**On the strain along [0001] under uniaxial stress required for a given transverse strain of Cd4Hg2Te5S (P3m1)**

The question is at which strain along [0001] under uniaxial stress the transverse strain of Cd4Hg2Te5S (P3m1) reaches 0.6 %, within 0.1 %. I approached it with PBE calculations in VASP. No settings other than -2, -1, +1 and +2 % can be used for the runs.

At +2 %, the calculation gives -0.6 %. Because a crystal that is stretched in one direction usually shrinks across it, and the current value is too low, the appropriate next step is -1 %. The run there gives 0.3 %. Linearly, the target would be reached at about -2.0 %. The nearest setting available is -2 %, and it yields 0.6 %. This lies within the tolerance, so the search ends here.